The task is to pick out, among 11 crystals of space group R-3, one with a transverse speed of sound of 3.95 km/s, within 0.10 km/s. Each candidate is calculated in turn with PBEsol in Quantum ESPRESSO. Earlier calculations already provide the volume per atom of each candidate, listed in the table below.

| candidate | volume per atom (Å³) |
|---|---|
| NaAsF6 | 14.9 |
| NaSbO3 | 13.3 |
| GaInF6 | 13.3 |
| CdPtF6 | 13.9 |
| NaLiN2O6 | 10.9 |
| Li2SbPO6 | 8.8 |
| LiPF6 | 11.1 |
| CdSnF6 | 15.4 |
| ZnPdF6 | 12.2 |
| ZrCu2WO6 | 11.1 |
| Hf3GeO8 | 10.6 |

The choice is guided by a trend seen in earlier results for crystals of space group R-3: those with a larger volume per atom mostly have a lower transverse speed of sound.

To start with, GaInF6 is calculated and gives 2.54 km/s. Since the value is below the target, the search moves to a crystal with a smaller volume per atom, namely Hf3GeO8 (10.6 Å³), which gives 3.28 km/s. The value lies below the target. A smaller volume per atom is needed, and Li2SbPO6, with 8.8 Å³, gives 4.90 km/s. After three runs, the search ends without a match. Judging by the results gathered so far and the rule that steered the search, the crystal we are looking for should have its volume per atom somewhere between 8.8 Å³ and 10.6 Å³, yet none of the candidates still untried falls in that window. The nearest result came from Hf3GeO8, at 3.28 km/s.